# Finding the biaxial strain in the (001) plane at which ZrO2 (P4_2/nmc) has the desired minimum direct gap

At what biaxial strain in the (001) plane does the minimum direct gap of ZrO2 (P4_2/nmc) reach 4.58 eV, within 0.03 eV? This is determined by calculations with r2SCAN in Quantum ESPRESSO 7.5. The crystal structures had been relaxed beforehand with a different method, PBEsol. Only the settings 0, +1, +2 and +3 % are available for runs.

The initial run at 0 % gives a value of 4.77 eV. Since the first run was made at an extreme setting and returned a value that was too high, the search can continue in one direction only. The next run used +1 % and gave 4.56 eV.

This agrees with the target of 4.58 eV within the tolerance. The search stops. For exactly 4.58 eV, interpolation between the runs gives a setting of about +0.90 %.